### Biaxial strain in the (0001) plane as a control on the minimum direct gap of WS2 (P6_3/mmc)

Using PBE in GPAW, we look for the biaxial strain in the (0001) plane that brings the minimum direct gap of WS2 (P6_3/mmc) to 1.731 eV, allowing a tolerance of 0.020 eV. Structural relaxation had been carried out beforehand with PBE+D3(BJ), and these structures were used without change. It should be kept in mind that the calculations were restricted to -0.8, 0, +0.8 and +1.6 %.

A first calculation at +1.6 % gives a value of 1.645 eV.

A value that is too low at the very end of the range leaves only one direction open. The search accordingly moves to 0 %, where the result is 1.852 eV.

A linear estimate from the last two results places the target near +0.94 %. We therefore run at +0.8 %, the closest available setting, and obtain 1.744 eV.

With the result now inside the tolerance, the search ends. It required three runs in all.